## Searching crystals that contain nitrogen for a given band gap

Using GPAW with PBE+D3, the band gap is calculated for one of 10 crystals that contain nitrogen after another, until one comes within 0.03 eV of 0.65 eV.

From earlier calculations, the candidates have the following values of formation energy.

| candidate | structure | formation energy (eV/atom) |
|---|---|---|
| MgSiN2 | R3m | −0.883 |
| MgSnN2 | R3m | −0.309 |
| MgGeN2 | R3m | −0.439 |
| ZnGeN2 | R3m | −0.067 |
| ZnSiN2 | R3m | −0.510 |
| ZnSnN2 | R3m | 0.080 |
| AlGaPN | P3m1 | −0.379 |
| GaBPN | R3m | −0.457 |
| AlBPN | R3m | −0.788 |
| Ga3InN4 | P-43m | −0.308 |

As a guide, earlier results show that crystals that contain nitrogen with a higher formation energy mostly have a smaller band gap. The search starts with MgGeN2, which gives 0.15 eV. That is below the target. Next comes MgSiN2, with a lower formation energy of −0.883 eV/atom, and it gives 1.56 eV. Drawing a straight line through the two latest results, the target should lie near a formation energy of −0.596 eV/atom. The closest remaining candidate is ZnSiN2 (−0.510 eV/atom), which yields 0.66 eV. This crystal is within the tolerance, and the search is complete.